One of 12 crystals of four elements is to be found whose maximum zone-centre phonon frequency without LO shift is 411.7 cm⁻¹, to within 9.0 cm⁻¹. PET-MAD-S 1.6+D3(BJ) calculations in UPET treat one candidate at a time. From earlier calculations, the candidates have the following volumes per atom:

| candidate | structure | volume per atom (Å³) |
|---|---|---|
| WMoSe3S | Pmn2_1 | 20.1 |
| BiPTe2Se | R3m | 28.1 |
| ZnCd4Te3Se2 | R3m | 30.7 |
| Ga6SbAsP4 | Pm | 21.6 |
| Zn2Cd2SeS3 | Pmm2 | 22.7 |
| AlGa2InSe4 | P3m1 | 25.5 |
| ZrHf3Se3S5 | Pm | 23.5 |
| As4Se3SI4 | Pm | 28.7 |
| Zn2CdHgSe4 | R3m | 25.5 |
| BiSb3Te5Se | R3m | 32.2 |
| YSc2AlN4 | P2/m | 11.4 |
| NaGaTeS | R3m | 28.9 |

In earlier results for crystals of four elements, volumes per atom and maximum zone-centre phonon frequencies without LO shift mostly move in opposite directions. A larger volume per atom thus suggests a lower maximum zone-centre phonon frequency without LO shift.

First candidate: AlGa2InSe4, with 400.1 cm⁻¹. Too low, so next a crystal with a smaller volume per atom: ZrHf3Se3S5, at 23.5 Å³. It gives 318.2 cm⁻¹. ZrHf3Se3S5 does not follow the guide, as its result moved away from the target. So more than volume per atom matters, and the search continues. Since the value is too low, the next candidate has a smaller volume per atom: WMoSe3S, with 20.1 Å³. Result: 410.0 cm⁻¹. This is the crystal sought, and the search stops here after three runs.